At which pressure does the band gap of LiNbO3 (R-3c) come to 2.628 eV, within 0.010 eV? We answer this with LDA calculations in SIESTA. Runs are available at 0, 5, 10 and 20 GPa and at no other setting.

A first calculation at 20 GPa gives 2.659 eV. With the first run at an end setting already too high, the search continues in the one direction left open. It tries 10 GPa and obtains 2.606 eV. Between 10 GPa and 20 GPa, two adjacent settings, the result passes through 2.628 eV. Neither setting comes within the tolerance, and the search ends here. 10 GPa lies closest with 2.606 eV. A straight line through both results meets the target at about 14.2 GPa.